Screening crystals of three elements for a target volume per atom

Among 9 crystals of three elements, the aim is a volume per atom of 29.11 Å³ within 0.90 Å³. Candidates are calculated one after another with r2SCAN in VASP 6.6.1.

For each candidate, the table gives the known mean atomic mass.

```
candidate,structure,mean atomic mass (u)
K2BrCl,P4/mmm,48.39
Cd4SnTe5,R-3m,120.63
MgBi2O6,P-42_1m,59.81
Tl3GeF7,P4/mbm,74.43
IrRuSi2,P4/mmm,87.36
AlIn4Sb5,Imm2,109.51
SrTiO3,Amm2,36.70
ScAlO3,R3c,23.99
CaTiN2,I-42d,28.99
```

Guiding the choice is a trend seen in earlier results for crystals of three elements: a higher mean atomic mass mostly goes with a larger volume per atom.

For SrTiO3, the first candidate, the result is 11.99 Å³.

This is too low, so a crystal with a higher mean atomic mass comes next: IrRuSi2, whose mean atomic mass is 87.36 u. It gives 12.86 Å³.

For Cd4SnTe5, chosen for its higher mean atomic mass of 120.63 u after a result that was too low, the calculation gives 28.82 Å³.

With this crystal found, the search is complete after three runs.